For Si5SnC6 (P3m1), we look for the strain along [0001] under uniaxial stress at which the band gap comes to 0.937 eV, allowing 0.005 eV either way. We use PBE in VASP for each calculation. We can only run the calculations at the following settings: -2, -1, 0, +1 and +2 %. Values in between are not available.

The first run, at 0 %, gives 0.927 eV. We are below the target, and one run is not enough to know the direction. So the next run is at −2 %, and it gives 0.967 eV. The target is somewhere between the results at −2 % and 0 %. A run at −1 %, between them, gives 0.951 eV. No setting hits the target of 0.937 eV. It falls between the results for −1 % and 0 %, which sit next to each other, yet both miss by more than the tolerance. The nearest result comes from 0 %: 0.927 eV. Drawing a straight line between the two gives an estimate of about −0.4 %.